# The minimum optical phonon frequency of crystals of space group P3m1 and the selection of a candidate

This section seeks, among 14 crystals of space group P3m1, one whose minimum optical phonon frequency is 19.97 cm⁻¹ within 4.00 cm⁻¹. Each candidate is calculated in turn with PET-OMat-S in UPET. Listed in the following table is the volume per atom of each candidate, as obtained in earlier calculations.

| candidate | volume per atom (Å³) |
|---|---|
| ZrNb2Mo3N6 | 10.9 |
| Ge2SnPb3C2 | 25.3 |
| VMoSi2C4 | 11.3 |
| InAgAu2Sb | 23.2 |
| VSi4C5 | 10.7 |
| Hg2TeS | 31.9 |
| In6SbP5 | 28.0 |
| Co9Cu5 | 11.2 |
| HfCrN2 | 12.8 |
| TaWMoP3 | 15.0 |
| Al3NiAg | 15.7 |
| Zn5NiO6 | 12.4 |
| In2Ni2Bi | 19.9 |
| Cd4Hg2Se3S3 | 28.3 |

Within crystals of space group P3m1, earlier results show that the minimum optical phonon frequency is mostly lower where the volume per atom is larger. This tendency guides the selection.

A first calculation for ZrNb2Mo3N6 yields 79.79 cm⁻¹.

With the value too high, In2Ni2Bi follows, having a larger volume per atom of 19.9 Å³. It gives 33.53 cm⁻¹.

The last two results, joined by a straight line, point to a volume per atom of about 22.5 Å³. With 23.2 Å³, InAgAu2Sb comes closest of the remaining candidates. Its result is 51.96 cm⁻¹.

The result for InAgAu2Sb moved away from the target, against the rule of thumb, so volume per atom is not all that counts. The search continues. To bring the value down, the next candidate is Cd4Hg2Se3S3, whose volume per atom is larger at 28.3 Å³. The result is 18.53 cm⁻¹.

The tolerance is satisfied, which identifies this crystal as the one the search was looking for.